optB88-vdW calculations in CP2K locate the share of S replaced by Se that gives NbPtSnS6 (single layer) a mean nearest-neighbour distance of 2.486 Å, within 0.010 Å. We can run calculations only at 0, 33.3, 66.7, 83.3 and 100 %.

The first run, at 100 %, gives 2.599 Å. The search opens at the extreme end of the range, and the result there is too high. That leaves settings on one side only. We run 66.7 % next and obtain 2.543 Å.

The straight line through the two latest runs hits the target at about 33 %. We take 33.3 %, the nearest setting, and obtain 2.513 Å. From the last two runs, a linear estimate gives about 3 %. The closest setting is 0 %, and it gives 2.457 Å. The available settings do not include one that hits the target. Settings 0 % and 33.3 % are adjacent and their results enclose 2.486 Å, but both miss the tolerance. Setting 33.3 % gives the closer value, 2.513 Å. A straight line through the two results crosses the target at about 17 %.